This search concerns Co3NiRuSi10 (Cm). We want its volume per atom to come to 12.339 Å³, within 0.040 Å³, by choosing the pressure. Each setting is calculated with r2SCAN in the unnamed code. Settings in between cannot be run. The allowed settings are 0, 4, 8 and 12 GPa.

We start at 0 GPa. The result is 13.034 Å³.

The last result was too high. The next step follows from the fact that pressure lowers the volume per atom. We therefore try 4 GPa. The run gives 12.769 Å³.

A linear estimate from the last two runs points to about 10.5 GPa. We take the nearest setting, 12 GPa. The result is 12.334 Å³.

The tolerance is met. The search took three runs in total.

All runs just described are gathered in the table below. Read it from top to bottom to follow the order of the work.

<table>
<tr><th>pressure (GPa)</th><th>volume per atom (Å³)</th></tr>
<tr><td>0</td><td>13.034</td></tr>
<tr><td>4</td><td>12.769</td></tr>
<tr><td>12</td><td>12.334</td></tr>
</table>